# Finding the biaxial strain in the (001) plane at which Sb2SeSI2 (Pmn2_1) reaches a target density

At which biaxial strain in the (001) plane does the density of Sb2SeSI2 (Pmn2_1) reach 5.81 g/cm³, within 0.01 g/cm³? Calculations with PBE+D3(BJ) in VASP answer this. Runs can only be done at -3, -2, -1 and 0 %. Nothing in between is available.

At 0 %, the first calculation yields 5.65 g/cm³. So far the result is too low. It is known that stretching a crystal usually lowers its density. This points to -2 % as the next setting, and it gives 5.76 g/cm³.

The linear estimate from the last two runs puts the target near -2.9 %. We run at -3 %, the closest setting, and obtain 5.81 g/cm³. That is close enough to the target of 5.81 g/cm³, so the search stops here after three runs.

For reference, the runs are collected here in the order in which they were carried out.

```
strain (%)  density (g/cm³)
0                      5.65
-2                     5.76
-3                     5.81
```